### Screening of crystals that contain lead for a given bulk modulus

Among 10 crystals that contain lead, we seek one with a bulk modulus of 78.91 GPa within 4.00 GPa. The calculations use MACE-MPA-0 as implemented in MACE 0.3.16, one candidate at a time. Known values of the volume per atom, from earlier calculations, are listed for each candidate in the table.

```
candidate,volume per atom (Å³)
LiRePb2O6 (Fm-3m),12.89
ScPb2AsO6 (P4/mmm),13.08
Si2Ge5Sn2Pb (C2),26.25
SiGePb (P3m1),27.98
LaIrPb2O6 (R-3),15.51
CoAuPb4 (I422),24.37
SrTiSnPbO6 (P4_2/mmc),13.12
LiPbIO (C2/m),26.98
Pb2SeS (P2_1/m),28.75
Mg2Pb3SeS4 (R3m),23.96
```

The choice of candidates follows a trend in earlier results for crystals that contain lead. There, a larger volume per atom mostly comes with a lower bulk modulus.

1. The first candidate is Pb2SeS. Its bulk modulus comes out as 46.23 GPa.
2. The result undershoots. A smaller volume per atom should help, so we take Mg2Pb3SeS4 (23.96 Å³). It returns 54.64 GPa.
3. The result is too low. We therefore pick a crystal with a smaller volume per atom: LaIrPb2O6, at 15.51 Å³. It gives 79.95 GPa.

The search is complete after three runs, as this crystal meets the target within the tolerance.